Among 11 crystals that contain oxygen, one with a minimum direct gap of 2.519 eV is wanted. Results within 0.100 eV count as a match. The minimum direct gap comes from PBEsol calculations in VASP 6.6.1, done for one candidate after another.

For each candidate, the formation energy is already known from earlier work. The table shows these values.

\begin{tabular}{lrr}
\hline
candidate & structure & formation energy (eV/atom) \\
\hline
VPO5 & C2/m & -2.316 \\
Hf2SiGeO8 & C2 & -2.816 \\
Li2SiO3 & Cmc2\_1 & -2.616 \\
WSiO4 & I4\_1md & -2.202 \\
Hf3GeO8 & Amm2 & -3.065 \\
HfIn2GeO7 & Cm & -2.167 \\
GeSnO4 & R-3m & -1.412 \\
BaCdSO & Cmcm & -1.654 \\
ZrSi3O8 & Pm & -2.854 \\
Zr2GeSnO8 & Amm2 & -2.516 \\
TiSi2GeO8 & P-1 & -2.598 \\
\hline
\end{tabular}

The choice of candidate follows earlier results. For crystals that contain oxygen, the minimum direct gap mostly falls as the formation energy rises. I started with GeSnO4. The calculation gives 2.016 eV. The value lies below the target. A crystal with a lower formation energy is therefore next. This is HfIn2GeO7, at -2.167 eV/atom. The result is 2.491 eV. The target of 2.519 eV is met within the tolerance. The search over crystals took two runs.